We look for a crystal among 12 crystals that contain sodium with a mean nearest-neighbour distance of 3.23 Å, to within 0.04 Å. Each run covers one candidate, with PBEsol in GPAW. The mean atomic mass is available for all candidates:

| candidate | structure | mean atomic mass (u) |
|---|---|---|
| NaInTe2 | R-3m | 98 |
| NaAlSi | P4/nmm | 26 |
| NaAgBr2 | P4/mmm | 73 |
| NaTlO2 | R-3m | 65 |
| Na3Au | Fm-3m | 66 |
| Na4H3F | Pm-3m | 14 |
| NaHg2Bi | Heusler | 158 |
| NaMgGe | P4/nmm | 40 |
| NaLaHf2O6 | P4/mmm | 61 |
| Na3YBr6 | Fm-3m | 64 |
| KNaH2O2 | Pm | 16 |
| NaNiTe2 | C2/c | 84 |

In earlier results for crystals that contain sodium, the mean nearest-neighbour distance is mostly larger where the mean atomic mass is higher. This is used to pick candidates.

1. We start with Na3Au. Its mean nearest-neighbour distance comes out as 3.13 Å.
2. Below target. The next candidate, NaNiTe2, has a higher mean atomic mass of 84 u and gives 2.66 Å.
3. The result for NaNiTe2 runs against the rule of thumb, showing that mean atomic mass is not the only factor. We continue. Since the value is too low, we pick NaHg2Bi, whose mean atomic mass is higher at 158 u. The result is 3.21 Å.

The target of 3.23 Å is met, and the search ends with this crystal.